TaNbS4 (P-3m1): setting the mean nearest-neighbour distance by biaxial strain in the (0001) plane

Goal: find the biaxial strain in the (0001) plane at which the mean nearest-neighbour distance of TaNbS4 (P-3m1) reaches 2.4943 Å, within 0.0020 Å. Calculations with rVV10 in the unnamed plane-wave code are used to answer this. Available settings for the runs: -2, -1, 0, +1 and +2 %, and no others.

A first run is made at 0 % and gives 2.5020 Å. Because stretching a crystal usually moves its atoms apart, a value that is too high means stepping toward −1 %. Result: 2.4937 Å. Close enough to 2.4943 Å. Done after two runs.